Goal: find the pressure at which GeO2 (rutile) has a band gap of 1.614 eV, within 0.050 eV. We use LDA calculations in FLEUR. Before these calculations, all structures had been relaxed with PBEsol. The data set covers 0, 5, 10 and 15 GPa and no other settings.

The search begins at 0 GPa, with a result of 1.511 eV. At the end setting of the first run, the value was too low. So the search can only move one way. 10 GPa comes next, with a result of 2.010 eV.

Since the target lies between the runs at 0 GPa and 10 GPa, we try 5 GPa. The result is 1.765 eV. No available setting works. 0 GPa gives a result on one side of 1.614 eV and 5 GPa on the other. They are neighbours. Both miss the tolerance. The nearest result is 1.511 eV, from 0 GPa. Interpolating between the two gives about 2.0 GPa.